We sought the share of Co replaced by Cu at which the lattice parameter a of CoPdO2 (R-3m) reaches 2.958 Å within 0.005 Å, using CHGNet 0.3.0 calculations in the chgnet package. Calculations are available only at the following settings: 0, 25, 50, 75 and 100 %.

The first setting, 100 %, gives a value of 2.982 Å. The first run used the extreme setting and returned a value that was too high. This left settings on a single side of it, of which 50 % was tried next. The result was 2.926 Å. A straight line through the last two runs reaches the target at about 79 %. The nearest available setting, 75 %, gives 2.955 Å. This agrees with the target of 2.958 Å within the tolerance, and the search ends after three runs.

For reference, all calculations are collected below in the sequence in which they were carried out.

| share replaced (%) | a (Å) |
|---|---|
| 100 | 2.982 |
| 50 | 2.926 |
| 75 | 2.955 |